Screening crystals of four elements for a target band gap

This search looks for a crystal with a band gap of 1.5 eV, within 0.1 eV, among 12 crystals of four elements. The band gap is calculated with LDA in GPAW, one candidate at a time. The structures used here come from a prior relaxation with r2SCAN.

For all candidates, the mean atomic mass is known in advance. It is listed in the following table.

| candidate | structure | mean atomic mass (u) |
|---|---|---|
| Mg2PbTe2Se | Imm2 | 98.3 |
| MgZn3Cd4O8 | Pm | 49.9 |
| ZrCo6Si3Ge3 | P-6m2 | 57.5 |
| GaBSbN | Pmn2_1 | 54.1 |
| SrHfAl2O6 | R32 | 41.6 |
| InCu3AgBi | P-6m2 | 103.7 |
| Cu2GeTeS2 | Imm2 | 65.2 |
| LuScSi2O7 | C2/c | 35.3 |
| NaTi2BiO6 | Fm-3m | 42.4 |
| InAg3Au3Sn | P-6m2 | 143.5 |
| Mg2Zn2CdO5 | Imm2 | 37.2 |
| ZnCdRh4O8 | F-43m | 51.2 |

For crystals of four elements, earlier results show a trend. Where the mean atomic mass is higher, the band gap is mostly smaller. The choice of candidates follows this trend. GaBSbN is calculated first. It gives 0.0 eV. The target is higher than this result. The next choice is LuScSi2O7, whose mean atomic mass is lower, at 35.3 u. It gives 4.3 eV. The linear estimate through the last two points is a mean atomic mass of about 47.5 u. No remaining candidate matches it exactly. MgZn3Cd4O8 is nearest, at 49.9 u, and gives 0.2 eV. A straight line through the last two results puts the target at a mean atomic mass of about 45.3 u. Among the remaining candidates, NaTi2BiO6 comes nearest, at 42.4 u. It gives 1.5 eV. This is the crystal the search was looking for. It was found after four runs.